Among 13 films that contain palladium, which one has a net spin moment per atom of 1.14 μB to within 0.05 μB? We calculate the net spin moment per atom with PBE in VASP, taking one candidate at a time. Earlier calculations provide the density of states near the Fermi level of every candidate. These values are collected in the following table.

| candidate | crystal structure | film | DOS within 0.2 eV of the Fermi level (states/eV per atom) |
|---|---|---|---|
| FePd(10-10) | R-3m | 3.9 Å | 0.893 |
| Ni2Pd7(110) | – | 12 Å, Ni at the surface | 1.565 |
| FeCoPd(100) | I4mm | 5.6 Å | 0.832 |
| Fe2Ni2Pd(100) | – | 7 Å, Pd at the surface | 1.050 |
| CoPd3(111) | Cu3Au type | 4.5 Å | 1.524 |
| CoNi2Pd(010) | C2/m | 7.8 Å | 1.388 |
| FePd3(111) | Cu3Au type | 9.0 Å | 0.886 |
| Co2Pd7(110) | – | 12 Å, Co at the surface | 1.595 |
| CoPd(10-10) | R-3m | 5.4 Å | 1.207 |
| Ni2Pd(10-10) | CdI2 type | 6.9 Å | 1.659 |
| NiPdPt2(110) | Pmmm | 4.5 Å | 1.785 |
| MnAlNiPd(110) | P4mm | 4.2 Å | 0.556 |
| Co4Pd(010) | Immm | 5.3 Å | 1.444 |

We know from earlier results that, within films that contain palladium, a higher density of states near the Fermi level usually comes with a smaller net spin moment per atom, and we let this guide the choice.

The first candidate is Co2Pd7(110). Its net spin moment per atom is 0.75 μB. We are below the target, so a crystal with a lower density of states near the Fermi level comes next. For CoNi2Pd(010), with 1.388 states/eV per atom, the value is 0.92 μB. Drawing a straight line through the last two results, we expect the target near a density of states near the Fermi level of 1.120 states/eV per atom. The closest remaining candidate is Fe2Ni2Pd(100) (1.050 states/eV per atom), which yields 1.47 μB. A linear estimate based on the last two points places the target at a density of states near the Fermi level of roughly 1.253 states/eV per atom. We therefore calculate CoPd(10-10), whose density of states near the Fermi level of 1.207 states/eV per atom is closest, and obtain 1.12 μB. This value lies within the tolerance of the target, so this crystal is the one we were looking for.